# Crystals of three elements: screening for a target exciton binding energy

Among 8 crystals of three elements, we look for an exciton binding energy of 2.6 eV within 0.1 eV, running G0W0+BSE calculations in VASP for one candidate at a time. A relaxation with HSE06 provides the crystal structures for these calculations.

The candidates and their refractive indices at 589 nm with excitons, known from earlier calculations, appear in the table.

\begin{tabular}{lrr}
\hline
candidate & structure & refractive index at 589 nm, with excitons \\
\hline
BaZrO3 & cubic perovskite & 2.111 \\
NbInO4 & P2/c & 2.184 \\
Rb2PtCl6 & Fm-3m & 1.797 \\
KNbO3 & P4mm & 2.413 \\
Cs2PtCl6 & Fm-3m & 1.771 \\
Ca2HfO4 & I4/mmm & 1.997 \\
NbAlO4 & C2/m & 1.984 \\
HfSiO4 & F-43m & 1.493 \\
\hline
\end{tabular}

Earlier results for crystals of three elements show that those with a higher refractive index at 589 nm with excitons mostly have a smaller exciton binding energy, and this guides the choice.

For KNbO3, the first candidate, we get 0.5 eV.

Too low. We therefore turn to Cs2PtCl6, whose refractive index at 589 nm with excitons is lower at 1.771, and obtain 2.6 eV.

With this result the crystal matches 2.6 eV, and the search stops after two runs.